Biaxial strain in the (010) plane needed for a given mean nearest-neighbour distance in Ca3MnO4 (C2/m)

Runs with LDA+U in SIESTA are used to find the biaxial strain in the (010) plane at which Ca3MnO4 (C2/m) reaches a mean nearest-neighbour distance of 2.279 Å. A deviation of up to 0.001 Å is accepted. Calculations can be done for -0.5, 0, +0.5 and +1 % and for no other setting.

At +1 %, the first run yields 2.295 Å.
The value so far is too high. We know that stretching a crystal usually moves its atoms apart. This points to +0.5 % as the next setting. It gives 2.293 Å.
That step helped, but not enough. We go on to 0 %. There the value is 2.286 Å.
A straight line through the two latest points suggests -0.50 %. Running at -0.5 %, as close as the settings allow, gives 2.278 Å.
This is within the tolerance of the target, 2.279 Å. The search ends here, after four runs.